## Which of the crystals that contain gallium has the wanted effective electron mass

To find a crystal with an effective electron mass of 0.103 mₑ, within 0.003 mₑ, among 8 crystals that contain gallium, we calculate the effective electron mass of the candidates one by one, with r2SCAN+D4 in VASP. The structures used here were not relaxed with the same method. They had been relaxed earlier with PBE+D3(BJ). The table below gives the band gap of the candidates, as found in earlier calculations.

```
candidate      structure  band gap (eV)
GaInSeS               Pm            1.1
GaInTeSe           P-6m2            0.7
Ga2In4Se5S            Cm            0.9
GaIn3Se4              Pm            0.7
Ga3InSe3S           P3m1            1.1
AlGaIn2Se2S2          Pm            1.4
AlGa3In4Se4S4         Pm            1.2
Ga5InTe6              Cm            1.0
```

We are guided by earlier results for crystals that contain gallium, in which those with a larger band gap mostly show a larger effective electron mass.

The first candidate is Ga2In4Se5S, and its effective electron mass comes out as 0.128 mₑ. That is too high, so we turn to a crystal with a smaller band gap: GaInTeSe, whose band gap is 0.7 eV. It gives 0.103 mₑ. With this crystal the target of 0.103 mₑ is met, and the search ends after two runs.